We want the pressure at which the minimum direct gap of BAs (zinc blende) reaches 3.264 eV, within 0.004 eV. PBEsol calculations in Quantum ESPRESSO answer this. We can run the calculation only at 0, 2.5, 5 and 10 GPa.

Run one uses 10 GPa and yields 3.344 eV.

The first run used a setting at one end of the range and gave a value that is too high. Only settings on one side remain. The next run therefore uses 2.5 GPa, which gives 3.284 eV.

A straight line through the last two runs reaches the target at about 0.0 GPa. The nearest available setting is 0 GPa. It gives 3.262 eV.

This meets the target of 3.264 eV. The search ends.